# A search over pressure for a given volume per atom in GeBi2Te2Se2 (I-4m2)

The question is at which pressure the volume per atom of GeBi2Te2Se2 (I-4m2) reaches 29.1 Å³, to within 0.2 Å³. We answer it by calculation with PET-OMat-S in UPET. The calculations are limited to a fixed set of settings, namely 0, 2, 4 and 8 GPa, and no values in between are available.

We begin at 0 GPa and obtain 31.6 Å³. The value so far is too high. Since pressure lowers the volume per atom, the next setting should lie on the side this indicates, and so we take 2 GPa, which gives 30.3 Å³. If we draw a straight line through the last two points, it meets the target near 3.8 GPa. We take 4 GPa, the closest setting we have, and obtain 29.2 Å³. That lies within the tolerance of the target, so the search ends here.